The target is a minimum direct gap of 3.562 eV for BN (P6_3/mmc), within 0.005 eV. To find the strain along [1-100] under uniaxial stress that gives it, runs with rev-vdW-DF2 in VASP 6.6.1 were made. At present, runs can be set up at -1.6, -0.8, 0, +0.8 and +1.6 % only.

The search begins at -0.8 %, which gives 3.543 eV. One run leaves the direction open, and the value is too low. The second run, at 0 %, gives 3.517 eV.

From a linear estimate through the last two runs, the target lies at about -1.38 %. The closest setting, -1.6 %, gives 3.564 eV. Since the result falls within the tolerance of the target, the search ends.